The aim is to find the biaxial strain in its plane at which the film height of ZrSnSe2S2 (single layer) comes to 3.24 Å, within 0.01 Å, using PET-MAD-S 1.6 calculations in UPET. Calculations can be carried out only at the following settings: -1, 0, +1 and +2 %.

A first run at 0 % yields 3.21 Å. Too low so far. With only one run the direction is unknown, so −1 % is tried next and gives 3.24 Å. This meets the target of 3.24 Å within the tolerance, and no further runs are needed after two runs.